## Choice of biaxial strain in the (001) plane for a target volume per atom in Nb2P5 (Pnma)

The biaxial strain in the (001) plane at which the volume per atom of Nb2P5 (Pnma) equals 16.256 Å³, to within 0.020 Å³, is found by calculations in GPAW 26.7.0 with PBE. The calculations are restricted to the settings -1, -0.5, 0, +0.5 and +1 %.

Starting at -1 % gives 15.763 Å³. The last result is too low, and stretching a crystal usually gives it more volume. Accordingly, 0 % is tried next. It yields 16.002 Å³. Fitting a straight line to the last two runs gives roughly +1.06 %. The closest setting is +1 %, where the value is 16.247 Å³. The deviation from the target 16.256 Å³ is within the tolerance. The search ends here.